Calculations with r2SCAN in the unnamed plane-wave code were run one candidate at a time to find which of 12 crystals of space group C2/m had a minimum direct gap of 1.12 eV, within 0.20 eV. The volume per atom of each candidate was already known from earlier calculations and is listed below.

```
candidate   volume per atom (Å³)
Cd4PbS5                   21.436
Si4Sn                     22.697
AlGa2N3                    9.014
Sc2GaIn2N5                11.521
Al2Ga2SnO8                11.136
SiGe2SnO8                  9.537
Ba2Nb2O7                  20.411
Si3GeO8                    8.153
CsAg3S2                   24.449
Sc2Al2InN5                10.451
YAlN2                     12.408
Si                        20.953
```

Earlier results for crystals of space group C2/m showed that those with a larger volume per atom mostly had a smaller minimum direct gap, and this guided the choice of candidates.

First, Si3GeO8 was calculated, giving a minimum direct gap of 4.90 eV. That was too high, so a crystal with a larger volume per atom came next: Si4Sn, whose volume per atom was 22.697 Å³. It gave 0.63 eV. A linear estimate from the last two results placed the target near a volume per atom of 21.028 Å³. The closest remaining candidate was Si (20.953 Å³), which gave 0.72 eV. Drawing a straight line through the last two results gave a volume per atom of about 13.202 Å³ for the target. We chose YAlN2, whose volume per atom of 12.408 Å³ was nearest among those left, and obtained 1.00 eV. At 1.00 eV, the result for YAlN2 met the target of 1.12 eV, and the search was complete after four runs.